### Single layers: selection by electron affinity

Search across 10 single layers. Target electron affinity: 3.94 eV ± 0.04 eV. Each candidate is run with PBE+D4 in VASP. The crystal structures used here had been relaxed with PBE.

Band gap of the candidates, from earlier calculations:

```
candidate  band gap (eV)
GaSe               1.792
Mg3CdI8            2.437
Ga2SeS             2.004
Bi4Te3Se3          0.860
GaS                2.334
MgI2               3.640
CdI2               2.477
Bi4Te3S3           0.918
MgCd3I8            2.403
Bi4Te3O3           0.499
```

Guide for the selection: in earlier results for single layers, band gaps and electron affinities mostly move in opposite directions.

First candidate: Mg3CdI8. Electron affinity: 3.99 eV. This is too high, so a crystal with a larger band gap comes next: CdI2, whose band gap is 2.477 eV. It gives 3.94 eV. Match found after two runs: this is the crystal that was sought.